# Identification of a crystal with a given formation energy from among crystals that contain scandium

Among 8 crystals that contain scandium, one is sought whose formation energy equals -3.19 eV/atom within 0.09 eV/atom. The candidates are calculated one after the other with r2SCAN in the unnamed plane-wave code. Already known for all candidates is the mean atomic mass, listed in the table below.

```
candidate,mean atomic mass (u)
Sc2AlGa4InO12 (P1),35
ScInO3 (R32),42
Sc4Ga3N7 (C2/m),35
Sc2GeTe (I-42d),73
NaScBi2As2 (Pmm2),106
Sc4AlGaIn4N10 (Pm),44
KScTi2O6 (Amm2),28
ScHf3Al12 (P4mm),57
```

Since earlier results for crystals that contain scandium show that a higher mean atomic mass mostly accompanies a higher formation energy, this relation serves as a guide in choosing among the candidates.

The search begins with Sc2AlGa4InO12. Its formation energy is calculated to be -2.58 eV/atom.

As the value exceeds the target, the next candidate should have a lower mean atomic mass. This is KScTi2O6, at 28 u, which gives -3.17 eV/atom.

The result matches the target of -3.19 eV/atom within the tolerance, so this crystal is the one looked for, found after two runs.